For Nb2Cr2CN (P4mm), the strain along [100] under uniaxial stress is adjusted until the density comes to 7.568 g/cm³, within 0.008 g/cm³. The density is calculated with PET-OMat-S in UPET 0.3.1. Runs are available only at -4.5, -3, -1.5 and 0 %.

At 0 %, the first run gives 7.548 g/cm³.

The last result was too low. The next setting was chosen on the side indicated by a known effect. That effect is that stretching a crystal usually lowers its density. With −1.5 %, the value is 7.590 g/cm³. No available setting reaches 7.568 g/cm³ within the tolerance. The bracketing neighbours are −1.5 % and 0 %. The closest result is 7.548 g/cm³, from 0 %. A straight line through both results crosses the target at roughly −0.7 %.